This section looks for one among 10 lead-doped crystals with a substitution energy of 4.9 eV, within 0.2 eV. Candidates are calculated one at a time with r2SCAN+rVV10 in the unnamed code.

The following table collects known values. It lists the distance to the site's neighbours of each candidate, as found in earlier calculations.

```
candidate,crystal structure,defect,mean distance to neighbours (Å)
AlIn3P4,P-42m,"Pb-doped, −2.4% biaxial strain in the (001) plane, cell of 32 atoms",2.684
InCd2AgS4,I-42m,"Pb-doped, cell of 40 atoms",2.666
TiAl,P4/mmm,"Pb-doped, cell of 32 atoms",2.918
SbI3,R-3,"Pb-doped, −0.5% biaxial strain in the (0001) plane, cell of 32 atoms",3.165
In3AgP2Se2,P-4m2,"Pb-doped, cell of 32 atoms",2.700
La2O3,P-3m1,"Pb-doped, cell of 45 atoms",2.570
Al4Ga2Sb5As,P3m1,"Pb-doped, cell of 48 atoms",2.896
SiBi4Te7,P-3m1,"Pb-doped, cell of 48 atoms",3.210
BaCuSi2P3,P2_1/m,"Pb-doped, cell of 28 atoms",2.625
CoSn2,I4/mcm,"Pb-doped, cell of 24 atoms",3.156
```

Earlier results for lead-doped crystals show that those with a larger distance to the site's neighbours mostly have a lower substitution energy. This guides the choice.

1. The first calculation is for Pb-doped SbI3. Its substitution energy is -0.2 eV.
2. This falls short of the target. The next crystal, Pb-doped BaCuSi2P3, has a smaller distance to the site's neighbours of 2.625 Å. Its result is 1.7 eV.
3. Since this is too low, Pb-doped La2O3 is chosen next. Its distance to the site's neighbours, 2.570 Å, is smaller. It gives 7.2 eV.

No crystal met the target. The search rule and the computed values together suggest a distance to the site's neighbours of 2.570 Å to 2.625 Å. Every untried candidate lies outside this range. In total, three runs were made. The closest result was 7.2 eV, obtained for Pb-doped La2O3.